The question was which of 9 crystals that contain magnesium comes to a formation energy of -0.606 eV/atom, within 0.060 eV/atom. I calculated the formation energy one candidate at a time with PBEsol in VASP 6.6.1.

For each candidate, the mean nearest-neighbour distance is known from earlier calculations. Here they are:

```
candidate    structure  mean nearest-neighbour distance (Å)
MgZn3Ge2O8        R-3m                                 1.88
MgMnTe4         P2_1/c                                 2.62
MgZnAu6         P4/mmm                                 2.84
Mg2ZnN2         I4/mmm                                 1.96
Mg3Ni4Si3           Pm                                 2.38
MgZnCd2Te4        Pmm2                                 2.71
MgPb3Te2Se2        R3m                                 3.00
Li2MgPb       P6_3/mmc                                 2.83
Mg5Sn2O7          C2/m                                 2.05
```

Since earlier results for crystals that contain magnesium show that a larger mean nearest-neighbour distance mostly comes with a higher formation energy, I let this guide the choice.

1. The first candidate was Li2MgPb, with a formation energy of -0.252 eV/atom.
2. This was too high, which called for a smaller mean nearest-neighbour distance. I chose MgMnTe4 at 2.62 Å, and the result was -0.323 eV/atom.
3. That is too high, so next I took a crystal with a smaller mean nearest-neighbour distance: Mg3Ni4Si3, whose mean nearest-neighbour distance is 2.38 Å. It gave -0.426 eV/atom.
4. From a straight line through the last two results I estimated a mean nearest-neighbour distance of about 1.96 Å, and Mg2ZnN2, at 1.96 Å, was the closest one still untried. Its result was -0.566 eV/atom.

This is therefore the crystal the search was meant to find, reached after four runs.